The target is a band gap of 2.268 eV for MgSnO2 (single layer). A deviation of up to 0.008 eV is acceptable. We change the biaxial strain in its plane and calculate with PBE in FLEUR. Keep in mind how the structures were prepared. They were relaxed earlier with r2SCAN. Only the following settings can be chosen for a run: -2, -1, 0, +1 and +2 %.

First we try 0 %. We obtain 2.250 eV. The result is below the target. We do not yet know the direction to move. We try -2 % and get 2.166 eV.

The direction was wrong. We switch to +1 %, on the other side. This yields 2.291 eV. We are left with two neighbouring settings, 0 % and +1 %. Their results enclose the target, 2.268 eV. Still, neither is close enough. The best we have is 0 %, which gives 2.250 eV. A linear estimate puts the target at about +0.4 %.